Finding the biaxial strain in the (0001) plane that brings MnRuAs (P-62m) to a chosen mean nearest-neighbour distance

At which biaxial strain in the (0001) plane does the mean nearest-neighbour distance of MnRuAs (P-62m) reach 2.505 Å, within 0.004 Å? Calculations with PBEsol in GPAW answer this. We can compute the crystal only at -3, -1.5, 0, +1.5 and +3 %.

At -1.5 %, the calculation returns 2.467 Å. The value so far is too low. Since stretching a crystal usually moves its atoms apart, the next run moves to +1.5 %, which gives 2.506 Å. This result lies close enough to the target of 2.505 Å, and the search ends after two runs.